# Finding the share of O replaced by P that gives TaNbAl2O8 (Cm) a chosen lattice parameter b

This search looks for the share of O replaced by P that gives TaNbAl2O8 (Cm) a lattice parameter b of 3.731 Å, to within 0.003 Å. Each run is a PET-OMat-S+D3(BJ) calculation in UPET 0.3.1. Calculations are available only at 0, 4.17, 6.25 and 12.5 %.

The first run is made at 0 %. The result is 3.792 Å.

A result that is too high at an extreme setting leaves settings on one side only. The search therefore continued with 6.25 %. This run gave 3.777 Å.

The last run came closer without reaching the target. The search continues to 12.5 %. This yields 3.731 Å.

The value is within the tolerance of the target, so the search stopped.